The task is set for TiAl3 (I4/mmm). At which pressure does its Fermi velocity come to 5.06 ×10⁵ m/s, within 0.01 ×10⁵ m/s? Calculations with r2SCAN in the unnamed code are used to answer this. The runs are limited to 0, 3, 6 and 9 GPa.

The starting point is 0 GPa. There, 5.00 ×10⁵ m/s is found. Too low a value was returned by the first run. That run had been made at an extreme setting. For this reason the remaining candidates all lie on one side, and 3 GPa is taken next. The result is 5.05 ×10⁵ m/s. The target of 5.06 ×10⁵ m/s is therefore reached within the tolerance. The search stops here.